Finding the strain along [11-20] under uniaxial stress at which SiC (NiAs type) has a given uniaxial stress

Find the strain along [11-20] under uniaxial stress for which the uniaxial stress of SiC (NiAs type) equals 9.117 GPa, within 1.000 GPa. The calculations use CHGNet 0.3.0 and run in the chgnet package. The allowed settings are -2, -1, +1 and +2 %. We cannot run a calculation at any other setting.

The first run is at -1 %. It gives -4.743 GPa.

We have a value that is too low. It is known that more stretching needs more tensile stress. This points to +2 % as the next setting. That run gives 9.161 GPa.

This is within the tolerance, so the search ends.

The exact target of 9.117 GPa would lie at about +1.99 %, by interpolation between the runs.